**Tuning the density of SnS2 (CdI2 type) by varying the share of Sn replaced by Pt**

The aim of this part was to find the share of Sn replaced by Pt at which the density of SnS2 (CdI2 type) reached 6.53 g/cm³, within 0.20 g/cm³. To answer this, calculations were run with HSE06+D3 in VASP. Because runs were possible at 0, 25, 50, 75 and 100 % only, the search was restricted to this set of settings.

At 50 %, the first calculation gave 5.81 g/cm³.

The value was below the target. Since one run could not show the direction, a second run was made at 25 %, which gave 5.05 g/cm³.

A linear estimate based on the last two runs gave about 74 %. The run at the nearest available setting, 75 %, gave 6.67 g/cm³.

As this was close enough to 6.53 g/cm³, the search was finished.